Let us ask at what biaxial strain in the (001) plane the volume per atom of Si5SnC6 (Cm) equals 11.524 Å³, allowing a tolerance of 0.030 Å³. The answer comes from calculations with PET-OMAD-S, made in UPET. Calculations are available only at the following settings: -1.2, 0, +1.2 and +2.4 %.

A first calculation at 0 % yields 11.202 Å³. The value so far is too low. Since stretching a crystal usually gives it more volume, the next setting lies on the side that corrects this, and it is +2.4 %. It gives 11.542 Å³. The target of 11.524 Å³ is thus met within the tolerance, and the search ends.